The target is an elastic constant C44 of 57.09 GPa, within 2.00 GPa. The candidates are 15 crystals of space group R3. Each run uses PET-MAD-S 1.6 in UPET 0.3.1 on one candidate.

Earlier calculations give the mean nearest-neighbour distance for every candidate. They are listed below.

| candidate | mean nearest-neighbour distance (Å) |
|---|---|
| Zr6CN3 | 2.2653 |
| ScGaO3 | 1.9752 |
| Na7Pt4Sb | 2.7381 |
| GeSn6C5 | 2.2313 |
| K6TaNbSe8 | 2.7474 |
| Ga2In2N3F3 | 1.9775 |
| MgCdSn2O6 | 2.0652 |
| K6NbPSe8 | 2.6785 |
| CuPdSn2 | 2.6359 |
| HfCd2GeO6 | 1.9902 |
| ScAl2GaS6 | 2.3957 |
| Zr3Ge3N8 | 1.8871 |
| Pt4Bi7Sb | 2.7650 |
| Ru4SiSn3 | 2.5076 |
| Ag3SBr | 2.5841 |

For crystals of space group R3, earlier results link mean nearest-neighbour distance and elastic constant C44. A higher value of one mostly comes with a lower value of the other. The choice of candidates follows this.

The first run is for Na7Pt4Sb. It gives 6.88 GPa. The result is too low. So the search turns to a smaller mean nearest-neighbour distance. The choice is GeSn6C5, at 2.2313 Å. Its result is 52.56 GPa. This result is too low. A crystal with a smaller mean nearest-neighbour distance is therefore next. This is MgCdSn2O6, with a mean nearest-neighbour distance of 2.0652 Å. It gives 54.30 GPa. The value is below the target. The next candidate should have a smaller mean nearest-neighbour distance. Ga2In2N3F3 has 1.9775 Å, and it gives 23.95 GPa. For Ga2In2N3F3, the value went the wrong way. The mean nearest-neighbour distance alone does not decide the outcome. The search continues. Since the result is too low, a candidate with a smaller mean nearest-neighbour distance is chosen. Zr3Ge3N8 has a mean nearest-neighbour distance of 1.8871 Å and gives 64.10 GPa. By a straight line through the last two points, the target lies near a mean nearest-neighbour distance of 1.9029 Å. Of the candidates left, ScGaO3 is closest, with 1.9752 Å. It yields 58.47 GPa. The result for ScGaO3 is 58.47 GPa. This meets the target.